I want to find the biaxial strain in the (010) plane at which the maximum atomic spin moment of AlFe3Mo3Ge (Pm) reaches 2.290 μB, within 0.004 μB, using PBE calculations in Quantum ESPRESSO 7.5. My runs have to be done at one of 0, +0.8, +1.6 and +2.4 %.

The first run, at 0 %, gives 2.261 μB. My starting point was already at the end of the range, and the result there was too low. That leaves only one direction to go, so the next run was +1.6 %, which gave 2.321 μB. The linear estimate from the last two runs is about +0.77 %. I used +0.8 %, the closest setting, and got 2.292 μB. This one is within tolerance: 2.292 μB at +0.8 %, after three runs.